### The band gap of ZrO2 (P4_2/nmc) as a function of biaxial strain in the (001) plane

For ZrO2 (P4_2/nmc), we seek the biaxial strain in the (001) plane at which the band gap equals 5.065 eV within 0.030 eV, using mBJ calculations in VASP. Before these calculations, all structures were relaxed with PBE. For reference, the available settings are -1.5, 0, +1.5 and +3 %, and no others.

The search starts at +3 %, with a result of 4.432 eV. Since the first run already used the outermost setting and fell short, only one side of the range is left to try. With +1.5 %, the value comes out at 4.717 eV. A linear estimate from the last two runs puts the target near −0.3 %. The closest setting that can be used is 0 %, and it gives 4.968 eV. Continuing in the same direction, the next run is at −1.5 %, with a result of 5.077 eV. That is close enough to the target of 5.065 eV, and the search stops here. The exact target of 5.065 eV would lie at about −1.33 %, by interpolation between the runs.